At which strain along [001] under uniaxial stress does the transverse strain of FePt3 (P4/mmm) reach 0.6 %, within 0.1 %? Calculations with PBEsol in VASP can answer this. Runs were possible at a fixed set of settings only. These were -1.6, -0.8, +0.8 and +1.6 %.

We start at +1.6 %. The result is -0.6 %. The current value is too low. Here the physics helps, since a crystal that is stretched in one direction usually shrinks across it. The next setting is therefore -0.8 %. It gives 0.3 %. Fitting a straight line to the last two runs gives about -1.60 %. So the next run is at -1.6 %. It gives 0.6 %. That is within the tolerance, and the search ends.

The table below lists every run described above, in the order they were made.

```
strain (%)	transverse strain (%)
1.6	-0.6
-0.8	0.3
-1.6	0.6
```